Which strain along [100] under uniaxial stress gives the target volume per atom for HfTiO4 (P2_1/c)

I searched for the strain along [100] under uniaxial stress that gave HfTiO4 (P2_1/c) a volume per atom of 11.288 Å³ within 0.008 Å³, calculating each setting with PBEsol in the unnamed plane-wave code. Only the settings -2, -1, 0, +1 and +2 % were available for runs, so I could not check anything in between.

My first run was at 0 %. It gave 11.373 Å³. With the result too high, I used the fact that stretching a crystal usually gives it more volume to pick the side of the next step. -1 % gave 11.334 Å³.

The last two runs, joined by a straight line, pointed to about -2.2 %. The closest setting I could use was -2 %, and it gave 11.292 Å³. That was within the tolerance of the target, so the search stopped there.